### Matching a set Young's modulus across crystals that contain vanadium

Candidates are calculated one after another until one has a Young's modulus of 375.96 GPa, within 10.00 GPa. The pool holds 12 crystals that contain vanadium. The method is PET-MAD-S 1.6 in UPET.

Earlier calculations provide the formation energy for all candidates. The table gives them.

| candidate | structure | formation energy (eV/atom) |
|---|---|---|
| VWCN | P3m1 | -0.442 |
| Zr2NbV2Re | C2/m | -0.192 |
| TaVSi2 | Pmmm | -0.210 |
| V3Si4As2 | C222 | -0.279 |
| Ti2VC2N | I4mm | -1.209 |
| TaNb2VN4 | Pmm2 | -1.347 |
| TiV | Pmmn | 0.139 |
| VN | rock salt | -1.177 |
| TiVW2C2 | Pm | -0.449 |
| Ta5VC6 | Pmmm | -0.704 |
| HfVB2 | Pmc2_1 | -0.822 |
| TiVMoSi6 | P2 | -0.467 |

For crystals that contain vanadium, the formation energy and the Young's modulus tend to move in opposite directions. A higher formation energy usually means a lower Young's modulus. The search uses this pattern.

1. For TaVSi2, the first candidate, the Young's modulus is 210.44 GPa.
2. The result falls short. Next comes HfVB2, with a lower formation energy of -0.822 eV/atom. The calculation gives 415.95 GPa.
3. If the last two results are joined by a straight line, the target corresponds to a formation energy of roughly -0.703 eV/atom. Among those not yet calculated, Ta5VC6 (-0.704 eV/atom) is nearest, and the result is 380.67 GPa.

The crystal matches the target within the tolerance. No further candidates are needed.